Crystals of space group I4mm that contain sulfur: selection of a crystal with a given density

The aim is to identify which of 11 crystals of space group I4mm that contain sulfur has a density of 7.1 g/cm³, within 0.1 g/cm³. The density is calculated for one candidate at a time with PET-MAD-S 1.6 in UPET. The mean atomic mass is known for all candidates, as shown in the table.

| candidate | mean atomic mass (u) |
|---|---|
| CdSn4Te3S2 | 103.4 |
| BePb4Se4S | 118.6 |
| Ba2SrSc2S6 | 58.6 |
| GeSn4Te3S2 | 99.4 |
| Zn5TeSe2S2 | 67.7 |
| SnPb4SeS4 | 115.5 |
| YScV2Si4S4 | 39.7 |
| HfWS5 | 74.7 |
| Pb5Te2SeS2 | 143.4 |
| Na4Ag4Te2SeS | 74.1 |
| VMoS5 | 43.9 |

In earlier results for crystals of space group I4mm that contain sulfur, the mean atomic mass and the density mostly rise together: a higher mean atomic mass goes with a higher density. This trend is used in selecting the next candidate. GeSn4Te3S2 was calculated first and yielded 5.7 g/cm³. To bring the value up, the next pick had a higher mean atomic mass. It was BePb4Se4S, whose mean atomic mass was 118.6 u, and the result was 7.1 g/cm³. The value falls within the tolerance, so the search was stopped at this crystal.